### Which pressure gives ScGaN2 (R-3m) the lattice parameter a we want?

For ScGaN2 (R-3m), the aim is a lattice parameter a of 3.125 Å, within 0.004 Å. The question is what pressure gets there, and PET-OMat-S calculations in UPET 0.3.1 answer it. Here the choice is restricted: a run can be set up at 0, 4, 8 and 16 GPa, but nowhere else.

The search opens at 8 GPa, with a result of 3.105 Å. It is well established that pressure usually shortens the lattice parameters. Given that the current value is too low, 4 GPa is the natural next choice, and it yields 3.123 Å. Close enough: the search is complete.